### The band gap of crystals of space group P-1 and the selection of a candidate

To find which of 9 crystals of space group P-1 reaches a band gap of 0.989 eV within 0.050 eV, the candidates are calculated one by one with rVV10 in VASP 6.6.1. Each candidate's mean atomic mass is known in advance, as the following table shows.

| candidate | mean atomic mass (u) |
|---|---|
| PdPtS4O10 | 37 |
| In2SiS3 | 59 |
| PdPtTe4O10 | 61 |
| H5C5SN3 | 10 |
| H16C11S2 | 7 |
| CoAuH4O4 | 32 |
| H2C7O6 | 12 |
| AsH2C8SF3 | 17 |
| PdPtSe4O10 | 49 |

For crystals of space group P-1, earlier results indicate that a higher mean atomic mass usually comes with a smaller band gap. The search uses this as a guide. The first candidate is H2C7O6, with a band gap of 1.805 eV. Since the value is too high, a crystal with a higher mean atomic mass is chosen next. This is PdPtS4O10, with 37 u, and it gives 0.437 eV. From a straight line through the last two points, a mean atomic mass of about 27 u should meet the target. The nearest candidate left is CoAuH4O4, at 32 u, giving 0.000 eV. With CoAuH4O4, the result departs from the target rather than approaching it, so mean atomic mass does not account for everything. The search proceeds. Next comes AsH2C8SF3, chosen for its lower mean atomic mass of 17 u because the last result was too low, and it yields 0.970 eV. The tolerance is satisfied, which identifies this crystal as the one the search was looking for.